Finding the biaxial strain in the (001) plane that gives Ti2Pd (I4/mmm) a chosen product of resistivity and mean free path

The question here is at which biaxial strain in the (001) plane the product of resistivity and mean free path of Ti2Pd (I4/mmm) reaches 11.219 ×10⁻¹⁶ Ω m², within 0.010 ×10⁻¹⁶ Ω m². We answer it with PBEsol calculations in the unnamed plane-wave code. The available settings are limited to -1.5, -0.75, 0, +0.75 and +1.5 %.

Our first try is at 0 %, which gives 11.183 ×10⁻¹⁶ Ω m². Since the value is too low and one run shows no direction, we add a run at −0.75 %. It comes out at 11.049 ×10⁻¹⁶ Ω m². That moved away from the target. The next run is on the other side, at +0.75 %, and gives 11.213 ×10⁻¹⁶ Ω m². The result is close enough to the target, so we are done after three runs.